## CsReO4 (I4_1/amd): setting the change in volume per atom by pressure

For CsReO4 (I4_1/amd), runs with PBEsol in GPAW 26.7.0 search for the pressure that brings the change in volume per atom to -18.86 %, within 0.60 %. Runs are possible only at 2, 4, 6 and 8 GPa.

A first calculation at 6 GPa returns -17.07 %. With the value above target and no direction yet known, a run at 8 GPa follows and yields -19.84 %. The search ends without a match. Results for 6 GPa and 8 GPa, which are neighbours among the available settings, lie on either side of -18.86 %, yet both fall outside the tolerance. The nearer one is 8 GPa, with -19.84 %. Linear interpolation puts the target at roughly 7.3 GPa.